### Screening crystals of four elements by density

Using GPAW 26.7.0 with PBEsol+D3, the density is calculated for one candidate at a time, to find which of 9 crystals of four elements has a value of 5.223 g/cm³, within 0.050 g/cm³. Each candidate's mean atomic mass is known in advance and appears in the table below.

```json
[
  {"candidate": "Li4Mg4BiAs3", "structure": "P-43m", "mean atomic mass (u)": 46.56},
  {"candidate": "AlGaInP3", "structure": "P3m1", "mean atomic mass (u)": 50.74},
  {"candidate": "Si3Ge2SnC2", "structure": "P3m1", "mean atomic mass (u)": 46.53},
  {"candidate": "CsCdI2Br", "structure": "Pmmm", "mean atomic mass (u)": 115.80},
  {"candidate": "AlGaAsP", "structure": "R3m", "mean atomic mass (u)": 50.65},
  {"candidate": "GaInAsP", "structure": "I2_12_12_1", "mean atomic mass (u)": 72.61},
  {"candidate": "Cs2CdPbCl6", "structure": "Fm-3m", "mean atomic mass (u)": 79.81},
  {"candidate": "Cs2CdPbH6", "structure": "Fm-3m", "mean atomic mass (u)": 59.15},
  {"candidate": "Cs2CdPbI6", "structure": "Fm-3m", "mean atomic mass (u)": 134.68}
]
```

Earlier results for crystals of four elements show that those with a higher mean atomic mass mostly also have a higher density. This was used to guide the choice of candidates. The search starts with AlGaAsP, which gives 3.926 g/cm³. The result lies below the target, so Cs2CdPbCl6 is tried next, as its mean atomic mass is higher (79.81 u). It gives 4.275 g/cm³. Since the result is below the target, a crystal with a higher mean atomic mass is chosen next. This is CsCdI2Br, whose mean atomic mass is 115.80 u, and it gives 5.210 g/cm³. This is within the tolerance of the target, so this crystal is the one that was looked for.